# Which of the crystals that contain oxygen has the wanted effective electron mass

The target is an effective electron mass of 0.237 mₑ, within 0.010 mₑ. There are 9 crystals that contain oxygen to choose from. Candidates are calculated one by one, using PBEsol+D3(BJ)-ATM in the unnamed plane-wave code. The table below shows the band gap for each candidate. These values come from earlier calculations.

| candidate | structure | band gap (eV) |
|---|---|---|
| YAlO3 | I4/mcm | 3.63 |
| ThO2 | fluorite | 4.42 |
| YAlO3 | cubic perovskite | 2.83 |
| ZrTiO4 | I-4m2 | 2.26 |
| CuScO2 | R-3m | 2.18 |
| ZrGeO4 | I-4m2 | 3.15 |
| KLaHf2O6 | P4/mmm | 3.46 |
| YAlO3 | Imma | 4.36 |
| AlGaIn2O6 | P-6m2 | 1.90 |

Earlier results cover crystals that contain oxygen. In them, the effective electron mass is mostly larger where the band gap is larger. This helps decide which candidate to try.

1. The search begins with CuScO2. The effective electron mass is 0.621 mₑ.
2. The value is too high. The next crystal, AlGaIn2O6, has a smaller band gap: 1.90 eV. It gives 0.236 mₑ.

That is close enough to 0.237 mₑ. So this crystal is the answer. It took two runs.